This study searches for the biaxial strain in the (001) plane that brings the band gap of TaNbO5 (Pm) to 1.54 eV, to within 0.01 eV, using PBEsol calculations in VASP 6.6.1. Only the settings -1.6, -0.8, 0, +0.8 and +1.6 % were available for the runs.

At 0 %, the first calculation gives a value of 1.76 eV. As the result is too high and the direction of change is not yet known, we try +0.8 % next and obtain 1.56 eV.

The last step went in the right direction but not far enough, so the next run is at +1.6 %, further on. It gives 1.49 eV. Both neighbouring settings, +0.8 % and +1.6 %, miss the tolerance, although the target of 1.54 eV lies between their results. The search therefore reports +0.8 % as the closest, with 1.56 eV. Interpolating linearly between the two results gives an estimate of about +1.03 %.